Which of 15 crystals of space group Pm-3m reaches a Debye temperature of 753 K, within 20 K? To answer this, the Debye temperature is calculated with PET-OMat-S in UPET, one candidate after another.

Already known for each candidate is the mean atomic mass, which the following table lists.

```
candidate    mean atomic mass (u)
TiO                          31.9
MgMn3C                       40.2
Mg3ZnO4                      25.3
HgIr3N                      158.3
Sr4TeSe3                     89.4
Ba4Se3S                     102.3
InFe3C                       58.9
Sc3GeSn                      65.2
GaFe3C                       49.9
Al4AsP3                      34.5
Ti8Mn4BeOs3                  73.9
AlFe3C                       41.3
ZnIr3N                      131.2
SrCo3O4                      41.1
ZrHf3N4                      85.3
```

Previous results for crystals of space group Pm-3m suggest an opposing trend: where the mean atomic mass is higher, the Debye temperature is mostly lower, and the search draws on this. The first candidate is GaFe3C, and its Debye temperature is calculated to be 581 K. The result lies below the target, so the next candidate should have a lower mean atomic mass. This is Mg3ZnO4, whose mean atomic mass is 25.3 u, and it yields 753 K. The search therefore ends with this crystal, which matches the target of 753 K after two runs.